Matching a target density among crystals that contain oxygen

We search 12 crystals that contain oxygen for one with a density of 4.310 g/cm³ within 0.200 g/cm³, calculating the density with SevenNet-l3i5 in SevenNet 0.13.0 for one candidate at a time.

The table below lists the mean atomic mass of each candidate, which is known beforehand.

\begin{tabular}{lrr}
\hline
candidate & structure & mean atomic mass (u) \\
\hline
Zn2Si2GeO8 & C2/m & 29.8 \\
GaBiO3 & P6\_3/mmc & 65.3 \\
LuAlIn2O6 & R3 & 52.8 \\
HfSiSn2O8 & Immm & 47.7 \\
TaNb3O8 & P2/m & 49.0 \\
Nd2SbO2 & I4/mmm & 88.4 \\
SiO2 & Ama2 & 20.0 \\
NbVO4 & P-4m2 & 34.6 \\
TiSnO2 & P-6 & 49.6 \\
KLaHf2O6 & P4/mmm & 63.1 \\
SrCaRu2O6 & Imm2 & 42.6 \\
Zr2GeO6 & C222 & 39.0 \\
\hline
\end{tabular}

Among crystals that contain oxygen, a higher mean atomic mass mostly goes with a higher density in earlier results. We use this trend to choose the next candidate.

For NbVO4, the first candidate, we obtain a density of 5.545 g/cm³.

Since the result is too high, the next candidate has a lower mean atomic mass. For SiO2 (20.0 u), we obtain 2.097 g/cm³.

The last two results place the target at a mean atomic mass of about 29.4 u on a straight line. Nearest among the remaining crystals is Zn2Si2GeO8 (29.8 u), which gave 4.319 g/cm³.

This crystal meets the requirement, and no further candidates need checking.